Screening crystals that contain tungsten for a target effective electron mass

One candidate at a time, r2SCAN+rVV10 calculations in VASP give the effective electron mass of 8 crystals that contain tungsten, until one reaches 0.59 mₑ within 0.01 mₑ. Before these calculations, all structures had been relaxed with r2SCAN+D3(BJ). Values of the band gap, known from earlier calculations, are available for every candidate:

| candidate | structure | band gap (eV) |
|---|---|---|
| WMo3Se4S4 | P3m1 | 0.63 |
| WS2 | P6_3/mmc | 1.10 |
| WMo3Se2S6 | Pmm2 | 0.93 |
| WMo3S8 | Cm | 1.00 |
| WAsBr | P6_3mc | 0.78 |
| WSe3 | P4/ncc | 0.58 |
| WMo3Te2S6 | Imm2 | 0.43 |
| WMoSe2S2 | Cm | 1.01 |

Earlier results for crystals that contain tungsten show that those with a larger band gap mostly have a larger effective electron mass. The search uses this to choose the next candidate.

The first candidate is WMo3Te2S6, with an effective electron mass of 0.51 mₑ. The result is too low, so the next candidate has a larger band gap: WMo3Se4S4, with 0.63 eV. It gives 0.59 mₑ. The result is close enough to the target, and the search stops at this crystal.